We searched 11 crystals that contain antimony for a crystal whose maximum zone-centre phonon frequency without LO shift equals 402.98 cm⁻¹ to within 10.00 cm⁻¹, calculating one candidate at a time with r2SCAN in the unnamed code.

Known values of the mean atomic mass for all candidates were as follows.

```json
[
  {"candidate": "Ga4SbAsP2 (R3m)", "mean atomic mass (u)": 67.2},
  {"candidate": "GaAlSb2 (P3m1)", "mean atomic mass (u)": 85.1},
  {"candidate": "In2SbP (R-3m)", "mean atomic mass (u)": 95.6},
  {"candidate": "Ga2In2Sb3As (Pmm2)", "mean atomic mass (u)": 101.2},
  {"candidate": "GaInSbP (P3m1)", "mean atomic mass (u)": 84.3},
  {"candidate": "GaIn3Sb2As2 (P-4m2)", "mean atomic mass (u)": 100.9},
  {"candidate": "Al4Sb3As (Amm2)", "mean atomic mass (u)": 68.5},
  {"candidate": "ScPb2SbO6 (Fm-3m)", "mean atomic mass (u)": 67.7},
  {"candidate": "In7Sb2As4P (R3m)", "mean atomic mass (u)": 98.4},
  {"candidate": "Al4SbAsP2 (I-42m)", "mean atomic mass (u)": 45.8},
  {"candidate": "Ga3B2Sb5 (R3m)", "mean atomic mass (u)": 84.0}
]
```

Earlier results for crystals that contain antimony showed that those with a higher mean atomic mass mostly had a lower maximum zone-centre phonon frequency without LO shift. This guided the choice of candidates.

Starting with In2SbP, we obtained 186.46 cm⁻¹. The next candidate, Al4Sb3As, was chosen for its lower mean atomic mass of 68.5 u, because the previous value was too low. It gave 355.60 cm⁻¹. A straight line through the last two results placed the target at a mean atomic mass of about 60.9 u. Of the remaining candidates, Ga4SbAsP2 came closest (67.2 u) and gave 371.14 cm⁻¹. Since the value fell short of the target, the next candidate had a lower mean atomic mass. This was Al4SbAsP2 (45.8 u), which gave 400.01 cm⁻¹. This crystal was therefore the one sought, and the search ended.